# Selecting among crystals of space group I-4m2 that contain carbon by density of states near the Fermi level

The aim here is to find which of 9 crystals of space group I-4m2 that contain carbon has a density of states near the Fermi level of 0.21 states/eV per atom within 0.02 states/eV per atom, calculating the density of states near the Fermi level with PBEsol in Quantum ESPRESSO 7.5 for one candidate at a time. Known from earlier work, the volume per atom of each candidate appears in the table below.

| candidate | volume per atom (Å³) |
|---|---|
| Si4Ge2SnC3 | 15.2 |
| TiWC | 12.6 |
| Ti4CN | 12.7 |
| Si5Ge2C3 | 13.8 |
| TiSiC | 11.5 |
| Ti2Mo2CN | 12.4 |
| VMoC | 11.6 |
| WMoC | 12.1 |
| WSi2C3 | 11.2 |

For crystals of space group I-4m2 that contain carbon, previous results indicate that the density of states near the Fermi level is mostly lower when the volume per atom is larger, and the search made use of this.

1. Starting with WSi2C3, the calculation yields 0.54 states/eV per atom.
2. Being too high, the result leads to Ti4CN, a candidate with a larger volume per atom of 12.7 Å³. Its calculation gives 0.52 states/eV per atom.
3. Since the result lies above the target, the next candidate has a larger volume per atom. It is Si4Ge2SnC3, at 15.2 Å³, and it gives 0.14 states/eV per atom.
4. Since the result lies below the target, the next candidate has a smaller volume per atom. It is Si5Ge2C3, at 13.8 Å³, and it gives 0.22 states/eV per atom.

That matches 0.21 states/eV per atom within the tolerance, so this crystal is the one being looked for.